Using PBE in ABINIT, we search for the biaxial strain in the (100) plane at which the density of WMo (Cmmm) equals 14.64 g/cm³ within 0.04 g/cm³. You can only run the calculation at the following settings: -3, -2, -1 and 0 %.

We start at −1 % and get 14.72 g/cm³. So far the value is too high. Since stretching a crystal usually lowers its density, the next run uses 0 %, which gives 14.54 g/cm³. So −1 % and 0 % bracket the target of 14.64 g/cm³, yet neither result is close enough. The nearer one is −1 %, giving 14.72 g/cm³. If we draw a straight line between the two results, it reaches the target at roughly −0.6 %.